### Lattice parameter a across crystals of space group Im-3: a search for a target value

Among 8 crystals of space group Im-3, we look for a lattice parameter a of 7.63 Å within 0.04 Å, computing each candidate with PBE+U in VASP.

We start from the mean atomic mass, which is known for all candidates:

| candidate | mean atomic mass (u) |
|---|---|
| GdFe4P12 | 44 |
| YFe3Ni4O12 | 34 |
| GdFe4As12 | 75 |
| CaMn4Cu3O12 | 32 |
| RbMn7O12 | 33 |
| GdFe4Sb12 | 108 |
| CaMn3Ni4O12 | 32 |
| LiCr4Co3O12 | 29 |

Earlier results for crystals of space group Im-3 show that those with a higher mean atomic mass mostly have a larger lattice parameter a. This guides the choice of the next candidate.

The first candidate is GdFe4As12, and its lattice parameter a comes out as 8.34 Å. This is too high, so we take a crystal with a lower mean atomic mass next: GdFe4P12, whose mean atomic mass is 44 u. It gives 7.79 Å. The last two results define a line that meets the target at a mean atomic mass of roughly 35 u. We choose YFe3Ni4O12, with 34 u, and get 7.40 Å. The search ends here without a match. The results so far and the search rule place the wanted mean atomic mass between 34 u and 44 u, but none of the untried candidates falls in that range. The closest value comes from GdFe4P12, at 7.79 Å.